For InSb (wurtzite), the question is what strain along [1-100] under uniaxial stress gives a volume per atom of 36.27 Å³, within 0.03 Å³. Runs at different settings were calculated in GPAW with PBE. Calculations can only be carried out at the following settings: -0.8, 0, +0.8 and +1.6 %.

A first run is made at 0 %, and it gives 36.08 Å³. At this stage the value is too low. Since stretching a crystal usually gives it more volume, the search moved to +0.8 %, and the calculation there gave 36.21 Å³. The change went the right way without reaching the target. Going further, to +1.6 %, gives 36.35 Å³. The search ends without a match. The results for +0.8 % and +1.6 % bracket the target of 36.27 Å³, but both are outside the tolerance, and there is no setting between them. The nearest result is 36.21 Å³, from +0.8 %. Drawing a straight line between the two results gives an estimate of about +1.14 % for the target.